We search 12 films that contain copper for one whose electron affinity equals 1.1 eV within 0.2 eV. Each candidate in turn gets a calculation with HSEsol in VASP. The crystal structures come from an earlier relaxation with PBEsol. For each candidate, the band gap is already known from earlier calculations:

| candidate | crystal structure | film | band gap (eV) |
|---|---|---|---|
| CuScO2(11-20) | – | 10 Å, Sc at the surface | 3.6 |
| GaCuSe2(110) | I-42d | 5.9 Å | 1.4 |
| CuAgO(100) | P4_322 | 4.4 Å | 1.4 |
| InCuSe2(110) | I-42d | 6.1 Å | 1.4 |
| Li9CuO5(311) | – | 14 Å, Cu at the surface | 3.1 |
| ScCuS2(11-20) | P3m1 | 9.3 Å | 2.0 |
| ScInCu2O4(010) | C2/m | 4.9 Å | 1.8 |
| LuCuIN(11-20) | P3m1 | 7.4 Å | 2.4 |
| CrCuS2(11-20) | R3m | 6.9 Å | 0.8 |
| TlCuSe2(110) | I-42d | 6.2 Å | 0.9 |
| LuCuS2(11-20) | P3m1 | 7.6 Å | 2.7 |
| YSc2Cu3O6(11-20) | – | 10 Å, Y at the surface | 2.9 |

The choice follows a trend from earlier results for films that contain copper: those with a larger band gap mostly have a smaller electron affinity.

Starting with CuAgO(100), we find an electron affinity of 4.9 eV. A larger band gap should bring the value down, so we try Li9CuO5(311) (3.1 eV) and find 1.0 eV. With 1.0 eV, Li9CuO5(311) meets the target of 1.1 eV, and the search ends after two runs.